This search concerns Mg2C (antifluorite): which thickness of a film with (111) faces gives an electron affinity of 2.12 eV, within 0.01 eV? Each run is an r2SCAN calculation in the unnamed plane-wave code. The settings available for the runs are 9.4, 12.5, 15.7 and 18.8 Å, and no others.

At 12.5 Å, the first result is 2.00 eV. Since the value is too low and one run cannot tell the direction, we also run at 18.8 Å. The result is 1.88 eV. This moved away from the target. We switch to the other side and run at 9.4 Å, which gives 2.11 eV. That result is close enough to the target of 2.12 eV, and we stop after three runs.